We look for the pressure that brings the lattice parameter b of Sb4Te3Se3 (C2/m) to 4.078 Å within 0.007 Å, calculating with MACE-MPA-0+D3(BJ) in MACE. We can perform runs at 0, 1.5, 3 and 6 GPa, but at no other settings.

The first run, at 0 GPa, gives 4.159 Å. The present result is too high, and pressure usually shortens the lattice parameters. This points to 1.5 GPa as the next setting. There the value comes out at 4.115 Å.

From the last two results a linear estimate of 2.8 GPa follows. The nearest available setting to this is 3 GPa, which gives 4.076 Å. The result lies close enough to the target of 4.078 Å, and the search stops after three runs.